The lattice parameter a of LiAlO2 (P4_12_12) and the share of Al replaced by Ga needed to reach a given value

Our aim is to find the share of Al replaced by Ga at which LiAlO2 (P4_12_12) has a lattice parameter a of 5.35 Å, within 0.01 Å. To this end we carry out a series of MACE-MPA-0 calculations in MACE 0.3.16. The only settings at which we can run the calculation are 0, 25, 50, 75 and 100 %.

We begin at 100 %, where the calculation yields 5.39 Å. A value that is too high at an end of the range tells us which way to go, since settings exist on one side only. The next step is 75 %, and this run gives 5.35 Å. The result therefore lies close enough to the target of 5.35 Å, and we stop after two runs.